TaMo4 (R-3m): finding the thickness of a film with (0001) faces that gives the wanted surface energy

Question: at which thickness of a film with (0001) faces does the surface energy of TaMo4 (R-3m) reach 3.283 J/m², within 0.006 J/m²? Calculations with PBEsol in Quantum ESPRESSO are used to find out. Calculations are limited to 4.6, 9.1, 13.7 and 18.2 Å.

Starting at 4.6 Å, the calculation gives 3.163 J/m². First run used the outermost setting, and the value was too low. That leaves settings on one side only. Next: 9.1 Å, which gives 3.226 J/m². Not yet at the target, though the trend is right. At 13.7 Å the result is 3.266 J/m². Right direction, too short a step. The next run at 18.2 Å gives 3.282 J/m². Target reached, and the search ends after four runs.